Task: find the strain along [0001] under uniaxial stress at which the volume per atom of Al2GaSbP2 (P3m1) reaches 23.230 Å³, within 0.020 Å³. Calculations with PBEsol in VASP answer this. The available settings are 0, +1, +2 and +3 %, and nothing in between can be run.

Starting at 0 % yields 22.962 Å³. So far the result is too low, and stretching a crystal usually gives it more volume. That points to +2 %, which gives 23.237 Å³. Here the search ends, since the result is within the tolerance. Exactly 23.230 Å³ lies at about +1.95 %, interpolating between runs.